The biaxial strain in the (10-10) plane at which the volume per atom of InBP2 (R3m) reaches 17.900 Å³ within 0.070 Å³ is sought. It is determined by PBE calculations with VASP. Only -3, -1.5, 0, +1.5 and +3 % are supported as settings for new runs.

A first run is made at +1.5 %, giving 18.859 Å³.

It is known that stretching a crystal usually gives it more volume. With the current value too high, −1.5 % was therefore chosen next, and 18.188 Å³ was obtained.

Linear estimation from the last two runs gives about −2.8 %. The run is made at −3 %, the closest available, with the result 17.916 Å³.

The target of 17.900 Å³ is thus met within the tolerance, and the search is concluded after three runs.